# A search among crystals of space group P3m1 for a given mean nearest-neighbour distance

The search covers 11 crystals of space group P3m1. The goal is a mean nearest-neighbour distance of 2.170 Å, within 0.030 Å. Each candidate is calculated in turn with LDA in VASP. For all candidates the mean atomic mass is known in advance.

```
candidate   mean atomic mass (u)
Ta3VCN3                     81.0
TiSi7C8                     21.3
Ga6Sb5As                    91.8
In3SbP2                     88.0
Hg2SeS                     128.1
Cu5Pd4Sn3                   91.6
Nb2Cr2SiC3                  44.2
TaWMoP3                     92.3
HfTaCN                      96.4
NbSiC2                      36.3
InNiAu                     123.5
```

Earlier results for crystals of space group P3m1 show that a higher mean atomic mass mostly goes with a larger mean nearest-neighbour distance. This guides the choice among the candidates.

The first candidate is Cu5Pd4Sn3. Its mean nearest-neighbour distance comes out at 2.625 Å.

That is too high. The next candidate has a lower mean atomic mass. It is NbSiC2, at 36.3 u, and it gives 1.958 Å.

A straight line through the last two results puts the target at a mean atomic mass of about 53.9 u. Of the candidates left, Nb2Cr2SiC3 is closest, at 44.2 u. It gives 2.133 Å.

The result is below the target, so a crystal with a higher mean atomic mass comes next. This is Ta3VCN3, with 81.0 u. Its result is 2.159 Å.

This crystal is the one sought. No further candidates need checking.